Tuning the ionisation energy of Ge (diamond) by thickness of a hydrogen-capped film with (001) faces

At which thickness of a hydrogen-capped film with (001) faces does the ionisation energy of Ge (diamond) come to 4.78 eV, within 0.02 eV? Calculations with PBEsol in VASP answer this. Runs are available only at the following settings: 5.7, 7.1, 8.5 and 10 Å.

A first run at 5.7 Å yields 5.09 eV.

A first run at the edge of the range gave too high a value. There is nothing further out to try, so the search moves inward to 8.5 Å, which yields 4.79 eV.

This is close enough to 4.78 eV, so no further runs are needed.